Calculations with PW91 in Quantum ESPRESSO, performed for one candidate at a time, were used to find which of 13 films with (110) faces has an ionisation energy of 4.54 eV, within 0.06 eV. For the geometries, we relied on an earlier relaxation with PBEsol. As a starting point, the following table gives the band gap of each candidate from earlier calculations.

| candidate | crystal structure | film | band gap (eV) |
|---|---|---|---|
| SiGe(110) | zinc blende | 5.9 Å, H-capped | 1.5 |
| YScN2(110) | P4/mmm | 4.7 Å | 0.4 |
| TlBr(110) | rock salt | 4.6 Å | 3.4 |
| LiCl(110) | – | 7 Å, Li at the surface | 5.1 |
| InAs(110) | zinc blende | 12.9 Å | 0.6 |
| GaN(110) | zinc blende | 9.5 Å | 1.6 |
| Si3Ge2(110) | C2/m | 7.7 Å, H-capped | 1.5 |
| LiAgCl2(110) | – | 7 Å, Ag at the surface | 2.0 |
| GaSb(110) | zinc blende | 10.8 Å | 0.5 |
| HfNF(110) | half-Heusler | 16.3 Å | 3.2 |
| HgS(110) | zinc blende | 10.4 Å | 0.5 |
| PbS(110) | rock salt | 12.5 Å | 1.1 |
| InP(110) | zinc blende | 8.3 Å | 1.3 |

In earlier results for films with (110) faces, those with a larger band gap were mostly found to have a higher ionisation energy, and the candidates were selected accordingly. Starting with HfNF(110), we obtain an ionisation energy of 4.97 eV. With the value above the target, we turned to LiAgCl2(110), whose band gap is smaller at 2.0 eV, giving 6.07 eV. Moving away from the target, the result of LiAgCl2(110) shows that the band gap is not the only relevant factor. We continued with further candidates. Being too high, the value calls for a smaller band gap. For YScN2(110), with 0.4 eV, the result is 2.81 eV. From the last two results, a straight line meets the target at a band gap of roughly 1.2 eV. Among those left, PbS(110) is nearest with 1.1 eV, and its result is 4.56 eV. No other candidates were needed, because this crystal meets the target of 4.54 eV within the tolerance.